Here is the question. Which of these 10 films that contain lead has an electron affinity of 1.8 eV, within 0.1 eV? We calculate the electron affinity one candidate at a time, with HSE06 in VASP. All structures had already been relaxed with PBE. The values here were calculated on those structures. The table below lists the band gap for each candidate. These values come from earlier calculations.

| candidate | crystal structure | film | band gap (eV) |
|---|---|---|---|
| SnPbTeS(010) | Cm | 8.8 Å | 1.5 |
| MgPbTeSe(11-20) | R3m | 8.5 Å | 2.2 |
| PbF2(111) | fluorite | 6.9 Å | 5.8 |
| Pb2TeSe(11-20) | R-3m | 4.5 Å | 1.9 |
| Pb2ClOF(110) | Cmme | 5.3 Å | 4.1 |
| Pb4SeS3(10-10) | R-3m | 6.2 Å | 0.8 |
| TiSnPb2O6(100) | I4/m | 11.4 Å | 3.1 |
| Na6PbO5(100) | I4mm | 11.7 Å | 0.8 |
| Sn4PbTe5(110) | I4/mmm | 6.4 Å | 1.1 |
| Pb3SeS2(100) | C2/m | 19.3 Å | 1.0 |

We can lean on earlier results for films that contain lead. In those, the electron affinity is mostly smaller where the band gap is larger. So we pick candidates with that in mind.

First up is Pb3SeS2(100), which gives 3.9 eV.

Too high. We move to PbF2(111), whose band gap is larger at 5.8 eV. That gives 1.8 eV.

That is close enough to the target. This crystal is the one, and it took two runs to find.